To find the biaxial strain in the (0001) plane at which Ba2TlPCl2 (P-6m2) has a minimum direct gap of 0.52 eV (within 0.01 eV), I ran a series of LDA calculations with ABINIT 10.8.3. These calculations start from structures that had already been relaxed with r2SCAN. Keep in mind that the available settings are limited to 0, +1.5, +3 and +4.5 %.

Starting at +4.5 %, the calculation yields 0.29 eV.

The first run used the setting at the very end of the range, and its result was too low, so the search continued with the settings on the only side left, beginning with +1.5 %. It gave 0.44 eV.

A linear estimate from the last two results points to roughly -0.1 %. Running at 0 %, the nearest setting to that, gives 0.52 eV.

The result is within the tolerance, which ends the search after three runs.

To keep track of everything, I have put all the runs in one table, in the order they were done.

\begin{tabular}{lr}
\hline
strain (\%) & minimum direct gap (eV) \\
\hline
4.5 & 0.29 \\
1.5 & 0.44 \\
0 & 0.52 \\
\hline
\end{tabular}